# A target formation energy among crystals that contain lanthanum

We search among 12 crystals that contain lanthanum for one with a formation energy of -0.5938 eV/atom within 0.1000 eV/atom, computing one candidate at a time with PBEsol in CP2K. The following table gives the volume per atom of the candidates, as obtained in earlier calculations.

```
candidate           volume per atom (Å³)
La2In8Ir (P4/mmm)                   24.7
La2YAlO6 (R-3)                      13.0
LaAlO3 (R-3c)                       11.0
LaCdGe (P-6m2)                      25.5
La2SnPbO6 (R-3)                     16.4
La2LuY3O9 (P3m1)                    14.2
LaScO3 (P3m1)                       13.7
LaNbO4 (P-4m2)                      12.5
LaBiO3 (R3c)                        17.2
LaScGa2O6 (P4/mmm)                  11.2
La2HfPbO6 (R-3)                     16.0
La2LuYO6 (Pm)                       14.5
```

Earlier results indicate that, among crystals that contain lanthanum, the formation energy is mostly higher when the volume per atom is larger. We let this guide the search. For LaAlO3, the first candidate, we obtain a formation energy of -3.3526 eV/atom. To raise the result, we pick LaCdGe, whose volume per atom is larger at 25.5 Å³. The calculation gives -0.5661 eV/atom. The result lies within the tolerance. We take this crystal as the answer and end the search.